Finding the strain along [110] under uniaxial stress that gives Ca3SbAs (Pm-3m) its target volume per atom

We want the strain along [110] under uniaxial stress at which the volume per atom of Ca3SbAs (Pm-3m) comes to 31.64 Å³, give or take 0.03 Å³. Calculations with PBEsol in Quantum ESPRESSO should tell us. The settings available for runs are -2.4, -1.2, 0, +1.2 and +2.4 %, and only those.

First up is 0 %, giving 31.82 Å³. So far the result is too high. We know that stretching a crystal usually gives it more volume, so that points to -2.4 % as the next setting. It gives 31.49 Å³. A straight line through the last two runs reaches the target at about -1.3 %. The nearest available setting is -1.2 %, which gives 31.66 Å³. Good enough: it is inside the tolerance band around 31.64 Å³, so no further runs are needed.